Which of 9 crystals of space group Pmm2 that contain selenium has a volume per atom of 29.513 Å³, within 0.200 Å³? To answer this, I calculated the volume per atom of one candidate after another with WC in SIESTA. The following table lists the mean atomic mass of each candidate, which was known before the search.

```
candidate    mean atomic mass (u)
ZnPbSeS                     95.90
Ge4TeSe2S                   76.02
Mg2Zn2Te3Se                 80.14
SnPb3Se4                   132.02
Zn2Cd2Te3Se                102.17
Sn4TeSe2S                   99.06
Pb4TeSe2S                  143.30
GePbSeS                     97.72
SnPbSeS                    109.24
```

Among crystals of space group Pmm2 that contain selenium, a higher mean atomic mass has mostly gone with a larger volume per atom in earlier results, and I chose candidates accordingly.

The volume per atom of SnPbSeS, the first candidate, is 27.034 Å³. To raise the result, I turned to SnPb3Se4, which has a higher mean atomic mass of 132.02 u. Its result is 28.507 Å³. The value is below the target. Moving to a higher mean atomic mass, I calculated Pb4TeSe2S, whose mean atomic mass is 143.30 u, and found 29.600 Å³. With this result, the crystal meets the target value 29.513 Å³, and no further candidates were needed.